To find the share of Ca replaced by Mg giving Ca3P2O8 (R-3m) a formation energy of −2.75 eV/atom (tolerance 0.03 eV/atom), a series of PBEsol calculations was carried out in VASP 6.6.1. The settings open to calculation are limited to 0, 33.3, 66.7 and 100 %.

The search begins at 100 %, which gives −2.56 eV/atom. With the first result too high at an end of the range, only one side of the settings was left to try. Setting 33.3 % came next and yielded −2.81 eV/atom. The target lies between the results at 33.3 % and 100 %, so the next run is at 66.7 %, between the two. It gives −2.66 eV/atom. No available setting reaches −2.75 eV/atom within the tolerance. The adjacent settings 33.3 % and 66.7 % give results on either side of it. Setting 33.3 % is the closer, with −2.81 eV/atom, and a linear estimate between the two gives about 47 %.

All runs described above are listed below in the order in which they were carried out.

\begin{tabular}{lr}
\hline
share replaced (\%) & formation energy (eV/atom) \\
\hline
100 & -2.56 \\
33.3 & -2.81 \\
66.7 & -2.66 \\
\hline
\end{tabular}